Estimated Vickers hardness among crystals that contain aluminium

The aim is to identify, among 12 crystals that contain aluminium, a crystal whose estimated Vickers hardness is 5.4 GPa within 0.1 GPa. Calculations with LDA in CP2K are performed on one candidate at a time.

The bulk moduli of the candidates are known from previous calculations and are given below.

```
candidate   structure  bulk modulus (GPa)
Al2BAs2P        I-4m2                  94
GaAlP2           P3m1                  89
Al2SbAs          P3m1                  63
Al4SbAs3           Cm                  69
Al2AsP         Pmn2_1                  81
Al2InSbP2       I-4m2                  70
Al6SbAs4P        C222                  73
AlGaAsP    I2_12_12_1                  81
Al3P2N          I-4m2                 111
Al3As2P         I-4m2                  79
Al4AsP3          P3m1                  85
Al2SbAs           R3m                  63
```

In crystals that contain aluminium, a higher bulk modulus has usually been associated with a higher estimated Vickers hardness. This observation, limited to crystals that contain aluminium, guides the order in which candidates are examined. The initial candidate, Al6SbAs4P, gives a value of 6.3 GPa. Since the value exceeds the target, the search turns to a crystal with a lower bulk modulus, namely Al2SbAs (P3m1) (63 GPa). The result is 5.3 GPa. This crystal thus satisfies the condition of the search, which ends here.